For Fe4TeSe3 (Pmm2), the biaxial strain in the (001) plane is varied until the density of states at the Fermi level reaches 1.099 states/eV per atom within 0.006 states/eV per atom. Each run is a PBEsol calculation in Quantum ESPRESSO 7.5. The data set covers -1, 0, +1 and +2 % and no intermediate settings.

The search opens with a run at −1 %, which gives 0.987 states/eV per atom. With the first run at an extreme setting and a result below the target, there is no room to go further out. The search continues with 0 % and obtains 1.019 states/eV per atom.

Drawing a straight line through the last two results puts the target near +2.5 %. The closest setting on offer, +2 %, gives 1.098 states/eV per atom. With the target of 1.099 states/eV per atom met within the tolerance, the search ends.